### Finding a crystal with the wanted Debye temperature among crystals of four elements

This page follows a search among 11 crystals of four elements for a Debye temperature of 236 K, within 10 K. Each candidate gets its own MACE-MPA-0 calculation in MACE 0.3.16. Previous calculations supply the mean nearest-neighbour distance for all candidates. We list them here.

| candidate | mean nearest-neighbour distance (Å) |
|---|---|
| Mg2GaCuTe4 (I-42m) | 2.686 |
| MgCdSi2P4 (I-4) | 2.347 |
| Co2Ni2SiGe3 (Pm) | 2.335 |
| Hf2SiGeO8 (Pm) | 1.914 |
| Al2FeCo4W (R-3m) | 2.482 |
| GaIn3SbAs3 (Amm2) | 2.650 |
| ZrHfCO (R3m) | 2.270 |
| YSc4In3N8 (Pm) | 2.270 |
| Ga3In5Sb4P4 (Pm) | 2.577 |
| WMoGeC (P3m1) | 2.313 |
| ZrHfGe2O8 (P-4m2) | 1.951 |

Earlier results for crystals of four elements show that those with a larger mean nearest-neighbour distance mostly have a lower Debye temperature. We use this to guide the choice.

The first candidate is ZrHfGe2O8, and its Debye temperature comes out as 449 K. Too high, so we pick MgCdSi2P4, with a larger mean nearest-neighbour distance of 2.347 Å, and get 381 K. Since the value is too high, we try GaIn3SbAs3, which has a larger mean nearest-neighbour distance (2.650 Å). It gives 209 K. From the last two points, a straight line gave about 2.602 Å for the mean nearest-neighbour distance at the target. Ga3In5Sb4P4, with 2.577 Å, was nearest among those left and gave 233 K. That makes this crystal the one we want, and we stop here.